Looking through crystals with the cubic perovskite structure for the mean nearest-neighbour distance we are after

Here is the question. Which of these 10 crystals with the cubic perovskite structure has a mean nearest-neighbour distance of 2.7373 Å, within 0.0300 Å? We calculate the mean nearest-neighbour distance one candidate at a time, with PBEsol in GPAW. One thing is known in advance: the mean atomic mass. This table gives it for each candidate.

| candidate | mean atomic mass (u) |
|---|---|
| CsCdBr3 | 97.0 |
| BaTaO3 | 73.3 |
| KBaH3 | 35.9 |
| CsGeCl3 | 62.4 |
| CsTiI3 | 112.3 |
| KNbO3 | 36.0 |
| PbTiO3 | 60.6 |
| KCrH3 | 18.8 |
| CsMnF3 | 49.0 |
| ScBiO3 | 60.4 |

Among crystals with the cubic perovskite structure, earlier results link the two properties. A higher mean atomic mass mostly comes with a larger mean nearest-neighbour distance. That guides the next choice.

The search begins with ScBiO3. Its mean nearest-neighbour distance is 2.1777 Å. The result is too low, so the next mean atomic mass should be higher. CsCdBr3 has 97.0 u. It gives 2.9656 Å. The result is too high, so the next mean atomic mass should be lower. BaTaO3 has 73.3 u. It gives 2.2095 Å. Look at the window first. By our rule and the results, the mean atomic mass we want sits between 73.3 u and 97.0 u. Now look at what is left to try. Nothing untried lands between those two values. The nearest result came from CsCdBr3, with 2.9656 Å.